At which strain along [100] under uniaxial stress does the mean nearest-neighbour distance of Si5Pb3 (Pmm2) come to 2.4967 Å? The tolerance is 0.0006 Å. To answer this, I ran r2SCAN calculations in the unnamed plane-wave code. Results can be computed for -1, -0.5, 0, +0.5 and +1 %, but not for any other setting.

The search begins at +0.5 %. Here the result is 2.5058 Å.

So far the result is too high. Since stretching a crystal usually moves its atoms apart, the next setting should be −0.5 %. The run with −0.5 % gives 2.4996 Å.

Following a straight line through the last two points, the target lies near −0.97 %. The next run is therefore at −1 %. It gives 2.4966 Å.

The target of 2.4967 Å is met within the tolerance. The search took three runs.